Tuning the volume per atom of ZrTa2W3C6 (Cm) by strain along [010] under uniaxial stress

The question is which strain along [010] under uniaxial stress gives ZrTa2W3C6 (Cm) a volume per atom of 11.173 Å³, within 0.007 Å³. It was answered by calculations with PET-OMat-S in UPET. Bear in mind that we can only look at -1.6, -0.8, 0, +0.8 and +1.6 %, since those are the settings for which runs can be done here.

A first calculation at +1.6 % yields 11.194 Å³. The value so far is too high. Since stretching a crystal usually gives it more volume, the next setting to try is 0 %, which gives 11.123 Å³. A straight-line estimate through the last two runs lands at about +1.13 %. Since +0.8 % is the nearest available setting, that was run next, giving 11.159 Å³. Here the available settings are simply too coarse. The target of 11.173 Å³ falls between neighbouring settings +0.8 % and +1.6 %, and neither result is within the tolerance. Interpolating in a straight line gives about +1.12 %. The closest actual result is 11.159 Å³, for +0.8 %.